## Thickness of a film with (10-10) faces required for a given mean nearest-neighbour distance of BP (wurtzite)

This search looks for the thickness of a film with (10-10) faces that gives BP (wurtzite) a mean nearest-neighbour distance of 1.8982 Å, allowing 0.0020 Å. All runs are done in VASP with PBEsol. For this search, runs are limited to 5.5, 8.3, 11 and 13.8 Å.

At 11 Å, the first calculation yields 1.9117 Å.
This is above the target. One run does not show which direction lowers the value, so a second run is made at 8.3 Å. It gives 1.8985 Å.
That lies within the tolerance, so no further run is needed. Total: two runs.